Finding a chosen density of states near the Fermi level in one of the crystals that contain mercury

Search over 11 crystals that contain mercury. Target density of states near the Fermi level: 0.294 states/eV per atom within 0.020 states/eV per atom. Each candidate is a separate rSCAN calculation in VASP 6.6.1. The table lists the mean atomic mass of all candidates, known beforehand.

\begin{tabular}{lrr}
\hline
candidate & structure & mean atomic mass (u) \\
\hline
BaHgBi & P-6m2 & 182 \\
YHg & CsCl type & 145 \\
LiHg & CsCl type & 104 \\
AuHg3 & Cu3Au type & 200 \\
HgPbTe2 & R-3m & 166 \\
LiHg2Si2 & P4/mbm & 93 \\
NiHgPb4 & I422 & 181 \\
HgPtPb4 & I422 & 204 \\
CdHgO2 & P4/mmm & 86 \\
HgPdPb4 & I422 & 189 \\
HgSnTeSe & Pmm2 & 131 \\
\hline
\end{tabular}

For crystals that contain mercury, earlier results link mean atomic mass and density of states near the Fermi level. A higher mean atomic mass mostly means a higher density of states near the Fermi level. The next candidate is chosen on that basis. Starting candidate: HgPtPb4, with 0.381 states/eV per atom. That is too high. Next comes a crystal with a lower mean atomic mass: HgPdPb4, at 189 u. It gives 0.392 states/eV per atom. The result for HgPdPb4 moved away from the target, against the rule of thumb. The mean atomic mass is not all that counts. The search goes on. To bring the value down, we pick HgPbTe2, whose mean atomic mass of 166 u is lower. This yields 0.308 states/eV per atom. The target was 0.294 states/eV per atom. This crystal meets it. No further candidates are needed.